Among 8 crystals of space group Imm2, we look for one with an effective hole mass of 0.43 mₑ within 0.04 mₑ. revPBE calculations in SIESTA 5.4.2 handle one candidate after the other. A prior relaxation with PBE provides the crystal structures for these calculations.

From earlier calculations, the band gap of every candidate is known:

| candidate | band gap (eV) |
|---|---|
| Al4GaAs2P3 | 1.53 |
| Ga3In2AsP4 | 0.89 |
| Sc4AlIn2N7 | 1.06 |
| BaHfAl2O6 | 3.93 |
| CaHfAl2O6 | 4.22 |
| Si4SnC5 | 0.91 |
| HfAl2PbO6 | 3.08 |
| YSc4AlInN7 | 0.69 |

In earlier results, crystals of space group Imm2 whose band gap is larger mostly show an effective hole mass that is larger. The choice of candidates relies on this.

Si4SnC5 comes first and gives an effective hole mass of 0.58 mₑ. To bring the value down, the next candidate is YSc4AlInN7, with a smaller band gap of 0.69 eV. It gives 0.43 mₑ. This crystal meets the target, and the search ends.